My goal was to find, among 13 crystals of four elements, one whose minimum direct gap comes to 0.40 eV within 0.05 eV. I ran r2SCAN+SOC calculations in the unnamed code for one candidate at a time.

The table below lists the formation energy of each candidate, which I took from earlier calculations.

```
candidate	formation energy (eV/atom)
GaAuSnS4 (I-4)	-0.463
In2AgAuS4 (I-4)	-0.496
Al3AgAs2Se2 (P-4m2)	-0.667
GaAgSnS4 (I-4)	-0.567
BeCdHgSe3 (P3m1)	-0.548
ScIn2BN4 (P3m1)	-0.394
MgPb5Te3Se3 (P3m1)	-0.477
CdAg2SiTe4 (I-42m)	-0.213
ZnAlSbSe (R3m)	-0.526
CdPb2Te2Se (P-3m1)	-0.459
ZnPbSeS (R3m)	-0.576
HfZnCu2Se4 (I-42m)	-0.744
Al3SbAsP (P3m1)	-0.487
```

From what we already know about crystals of four elements, a smaller minimum direct gap usually comes with a higher formation energy. That guided the next pick.

For In2AgAuS4, my first calculation, I got 0.16 eV. Too low. Next I took BeCdHgSe3, whose formation energy is lower (-0.548 eV/atom), and got 0.55 eV. Following a straight line through the last two results, the target lies at a formation energy of about -0.528 eV/atom. The nearest crystal left is ZnAlSbSe (-0.526 eV/atom), and its result was 0.40 eV. So this is the crystal I was looking for, and I stopped after three runs.